Among 10 crystals of space group R-3m, which one has a minimum direct gap of 2.2 eV, to within 0.1 eV? Candidates are calculated one after the other with TASK in GPAW 26.7.0. Prior to these calculations, all structures were relaxed with r2SCAN. For all candidates, the mean atomic mass is available in advance. The values are as follows.

| candidate | mean atomic mass (u) |
|---|---|
| TlBiSe2 | 143 |
| SrHfN2 | 74 |
| MgHgO2 | 64 |
| YTlSe2 | 113 |
| CsLaS2 | 84 |
| AlAgO2 | 42 |
| Pb2SeS | 131 |
| NaLuS2 | 66 |
| HfZnN2 | 68 |
| Mg3ZnSn2O8 | 36 |

The selection of candidates is guided by earlier results for crystals of space group R-3m, in which a higher mean atomic mass mostly goes with a smaller minimum direct gap.

1. The first calculation is carried out for TlBiSe2 and yields a minimum direct gap of 1.0 eV.
2. Being below the target, this result points to a crystal with a lower mean atomic mass. CsLaS2, whose mean atomic mass is 84 u, gives 4.1 eV.
3. A linear estimate from the two most recent results puts the target near a mean atomic mass of 120 u. The nearest remaining candidate is YTlSe2 (113 u), which yields 3.2 eV.
4. Being above the target, this result points to a crystal with a higher mean atomic mass. Pb2SeS, whose mean atomic mass is 131 u, gives 1.4 eV.

After four runs, the workflow stops with no result in the required range. The selection rule, applied to the values computed so far, indicates a mean atomic mass between 113 u and 131 u for the wanted crystal. None of the candidates not yet computed lies in this range. The value closest to it is 1.4 eV, obtained for Pb2SeS.